For ScAlBi2O6 (P4/mmm), the pressure that gives a lattice parameter a of 3.948 Å, within 0.002 Å, is sought with PET-OMat-S calculations in UPET 0.3.1. Available settings for runs: 0, 2, 4 and 6 GPa, and none in between.

A first calculation at 0 GPa yields 3.964 Å.

The current value is too high. As pressure usually shortens the lattice parameters, the search steps to 4 GPa and obtains 3.932 Å.

The last two runs, joined by a straight line, point to about 2.0 GPa. 2 GPa is the closest available and gives 3.947 Å.

The result lies within tolerance, and the search is complete after three runs.